Target: an in-plane stress of -8.597 GPa for GaN (wurtzite), within 0.800 GPa. The biaxial strain in the (0001) plane is varied. Runs use Stillinger-Weber in LAMMPS. Runs are available only at -2, -1, +1 and +2 %.

Starting at -1 % gives -4.163 GPa. The value so far is too high. Since more stretching needs more tensile stress, the next setting is -2 %. It gives -8.556 GPa. This meets the target of -8.597 GPa. No further runs.